The task is to find a crystal with an elastic constant C11 of 200 GPa, within 6 GPa, among 12 crystals that contain scandium. Each candidate is calculated separately with SevenNet-l3i5 in SevenNet 0.13.0.

Earlier calculations give the formation energy of every candidate. These values are collected in the following table.

| candidate | structure | formation energy (eV/atom) |
|---|---|---|
| Ba2ScHfO6 | Fm-3m | -3.104 |
| ScAlGaInSe6 | R3 | -0.791 |
| LuScBi2O6 | P3m1 | -2.262 |
| Sc2GaInS6 | P-3m1 | -1.018 |
| ScBN2 | P3m1 | -0.810 |
| La2LuScO6 | R3 | -3.438 |
| ScGaO3 | R32 | -2.633 |
| ScInO3 | cubic perovskite | -1.805 |
| Sc2GaInO6 | P-6m2 | -2.532 |
| ScInO3 | R-3c | -2.415 |
| ScZnInO4 | R3m | -2.177 |
| YScTi2O6 | P3m1 | -3.030 |

Among crystals that contain scandium, a higher formation energy has in earlier results mostly gone together with a lower elastic constant C11. The search draws on this tendency.

The search starts with ScAlGaInSe6. The result is 90 GPa. The next candidate, LuScBi2O6, has a lower formation energy of -2.262 eV/atom, since the last result was too low. It gives 168 GPa. A straight line through the last two results puts the target at a formation energy of about -2.865 eV/atom. Among the remaining candidates, YScTi2O6 comes nearest with -3.030 eV/atom, and it gives 202 GPa. With 202 GPa, YScTi2O6 lies within the tolerance. The search ends after three runs.